The volume per atom of MnS2 (Pnnm) was calculated with SevenNet at the SevenNet-l3i5 level for several values of the biaxial strain in the (001) plane, until a value of 14.341 Å³ was reached within 0.020 Å³. Only the settings 0, +1.5, +3 and +4.5 % could be sampled in the calculations.

The search was started at +3 %, where 14.482 Å³ was found.

The value obtained so far was too high. Since stretching a crystal usually gives it more volume, the search moved to 0 %, which gave 14.175 Å³.

From a straight line through the two most recent points, the target is expected at about +1.6 %. The run at +1.5 %, the nearest available setting, yielded 14.328 Å³.

The target of 14.341 Å³ is thus met within the tolerance, and the search was concluded after three runs.